At what share of Si replaced by Ge does WSi2 (I4/mmm) attain a maximum zone-centre vibration frequency of 275.02 cm⁻¹, to within 9.00 cm⁻¹? Calculations with PBEsol in the unnamed plane-wave code are used to answer this. Within this study, a crystal can be evaluated at 0, 12.5, 62.5, 87.5 and 100 % only.

The search begins at 0 %, where the result is 446.74 cm⁻¹.

The first run lay at the limit of the available settings, and its value is too high. Of the settings left, 12.5 % is taken next. The result is 434.86 cm⁻¹.

The last step moved in the right direction but not far enough. The next run is therefore made further on, at 62.5 %, and gives 363.44 cm⁻¹.

Although the change was in the right direction, the target was not reached. Continuing to 100 % yields 270.22 cm⁻¹.

The target of 275.02 cm⁻¹ is thereby met within the tolerance, and the search stops here.

An interpolation between runs places the exact value of 275.02 cm⁻¹ at approximately 98.1 %.